# Identification of a crystal with a specified formation energy among crystals that contain hafnium

This record covers a search among 13 crystals that contain hafnium for a formation energy of −0.4608 eV/atom within 0.1000 eV/atom. The formation energy of each candidate was calculated individually, using PBEsol in VASP. The candidates and their known mean atomic mass were as follows.

| candidate | structure | mean atomic mass (u) |
|---|---|---|
| Hf2Si2PI | P4mm | 95.2 |
| HfWC2 | P4/mmm | 96.6 |
| HfTi3B8 | P6/mmm | 34.0 |
| Zr2HfN3 | P-6m2 | 67.2 |
| HfFeNiSi2 | Cccm | 69.8 |
| HfVRe | Imma | 138.5 |
| Hf3SnO8 | P2 | 65.2 |
| HfSiSe4 | I4_1/amd | 87.1 |
| CaLa2HfO6 | P2_1/c | 59.2 |
| Hf2GeO6 | P-3m1 | 58.4 |
| Hf2SeS | Imm2 | 117.0 |
| SrHfBr2 | P-3m1 | 106.5 |
| Zr2Hf3N5 | I4/mmm | 78.8 |

The candidates were ordered using a trend found in earlier results for crystals that contain hafnium: those with a higher mean atomic mass mostly had a higher formation energy. The first candidate was SrHfBr2, with a formation energy of −0.8109 eV/atom. To bring the value up, a higher mean atomic mass was needed. Hf2SeS, at 117.0 u, was calculated and returned −1.4516 eV/atom. Against expectation from the mean atomic mass, the result for Hf2SeS moved away from the target. The search was continued. With the result too low, the search moved to a higher mean atomic mass: HfVRe (138.5 u), which gave −0.4136 eV/atom. The requirement was met, and no further crystals were examined.